This exercise looks for a change in volume per atom of 1.7 %, within 0.1 %, among 14 cadmium-doped crystals. Candidates are run one after the other with PBEsol in VASP 6.6.1.

Earlier calculations give the distance to the site's neighbours for every candidate. These values are collected in the following table.

| candidate | crystal structure | defect | mean distance to neighbours (Å) |
|---|---|---|---|
| ReSi | P2_13 | Cd-doped, cell of 32 atoms | 2.7878 |
| Ti3Sn | P6_3/mmc | Cd-doped, cell of 24 atoms | 2.9128 |
| Al5CoW2 | P4/mmm | Cd-doped, cell of 32 atoms | 2.8249 |
| InBP2 | P3m1 | Cd-doped, cell of 36 atoms | 2.4510 |
| GaInTe2 | R-3m | Cd-doped, cell of 28 atoms | 3.0022 |
| GaBi | zinc blende | Cd-doped, cell of 32 atoms | 2.8245 |
| Ba2MgInGe2 | Pmm2 | Cd-doped, cell of 24 atoms | 2.6446 |
| Au5Sb | R32 | Cd-doped, cell of 24 atoms | 2.9123 |
| Al3AsP2 | C222 | Cd-doped, cell of 24 atoms | 2.5433 |
| GaNO4 | I-4 | Cd-doped, cell of 24 atoms | 2.1555 |
| K2Hg2BiSb | P-6m2 | Cd-doped, cell of 24 atoms | 2.8107 |
| Sc4AlN5 | I4/m | Cd-doped, cell of 30 atoms | 2.3346 |
| NaBi | P4/mmm | Cd-doped, cell of 32 atoms | 3.3701 |
| GaAlN2 | C222 | Cd-doped, −1.5% biaxial strain in the (110) plane, cell of 32 atoms | 2.1569 |

Among cadmium-doped crystals, a larger distance to the site's neighbours has mostly gone with a smaller change in volume per atom in earlier results. The search uses this to choose candidates.

We start with Cd-doped Ba2MgInGe2 and obtain a change in volume per atom of −0.2 %. We need a higher value and therefore a smaller distance to the site's neighbours. The next candidate, Cd-doped GaAlN2 (2.1569 Å), yields 2.1 %. This is too high, so the next candidate has a larger distance to the site's neighbours: Cd-doped Sc4AlN5, with 2.3346 Å. It gives 1.1 %. The search ends without a match. Based on the results so far and the search rule, the wanted crystal should have a distance to the site's neighbours between 2.1569 Å and 2.3346 Å, but none of the untried candidates falls in that range. The closest result came from Cd-doped GaAlN2, with 2.1 %.